At which biaxial strain in the (001) plane does the density of MgMn2Se3 (Cmcm) come to 5.27 g/cm³? We accept results within 0.02 g/cm³. The calculations use PBE in GPAW. The runs are limited to -1.5, 0, +1.5 and +3 %.

We start at 0 %. The result is 5.16 g/cm³.

The value so far is too low. We know that stretching a crystal usually lowers its density. So the next run used -1.5 %. It gave 5.27 g/cm³. So the target of 5.27 g/cm³ is met within the tolerance. It took two runs.